## Search over pressure for a chosen minimum direct gap of RbPbI2Br (Pmmm)

This search determined the pressure at which the minimum direct gap of RbPbI2Br (Pmmm) equalled 1.292 eV within 0.030 eV, using LDA in GPAW. At no setting other than 0, 2, 4 and 8 GPa was a run possible.

Starting at 0 GPa, the calculation returned 1.924 eV. The value from the first run was too high, and that run had already used a setting at the limit of the range. This left settings on one side only. The run with 4 GPa gave 1.653 eV. A linear estimate from the last two runs gave about 9.3 GPa, and the calculation was therefore made at 8 GPa, the nearest setting, yielding 1.280 eV. This was within the tolerance, and the search ended.